**Target volume per atom in crystals that contain gallium**

Among 11 crystals that contain gallium, one with a volume per atom of 24.7 Å³, within 0.6 Å³, is sought. The volume per atom is obtained with HSE06 in VASP, one candidate per run. Each candidate's mean atomic mass is known beforehand and is given in the table below.

| candidate | structure | mean atomic mass (u) |
|---|---|---|
| AlGa3In6P10 | C2 | 62 |
| NbGaO4 | P2/c | 38 |
| GaN | rock salt | 42 |
| AlGaCu2Se4 | I-4 | 67 |
| Ga6Cu2As3PTe4 | Fmm2 | 82 |
| Li2Ga2TeO3 | C2 | 41 |
| Mg2Al3GaO8 | R-3m | 23 |
| AlGaAg2S4 | P222_1 | 55 |
| Ga3InSb4 | P-43m | 101 |
| TaNbGa2O8 | P2 | 45 |
| GaAgHg2SeS3 | Cm | 94 |

The choice is guided by earlier results for crystals that contain gallium: a larger volume per atom is mostly found where the mean atomic mass is higher.

The first calculation, for Li2Ga2TeO3, yields a volume per atom of 17.3 Å³. Since the value is below the target, a crystal with a higher mean atomic mass is chosen next. This is AlGaCu2Se4 (67 u), which gives 22.0 Å³. Fitting a straight line to the last two points gives a target mean atomic mass near 82 u. Ga6Cu2As3PTe4, with 82 u, is the nearest candidate left and gives 24.7 Å³. This crystal meets the target, which ends the search.